Calculations with r2SCAN in VASP 6.6.1 are used to find the biaxial strain in the (0001) plane at which WN (WC type) attains a density of 16.467 g/cm³, to within 0.020 g/cm³. Calculations are available only at the settings -2.25, -1.5, -0.75 and 0 %.

The search begins at 0 %, where the result is 16.023 g/cm³. Physical reasoning fixes the next step. The present value is too low, and stretching a crystal usually lowers its density, so the search continues with −1.5 %, giving 16.305 g/cm³. Following a straight line through the two latest results leads to about −2.36 %. The nearest setting, −2.25 %, produces 16.469 g/cm³. With the result inside the tolerance, the search is complete after three runs.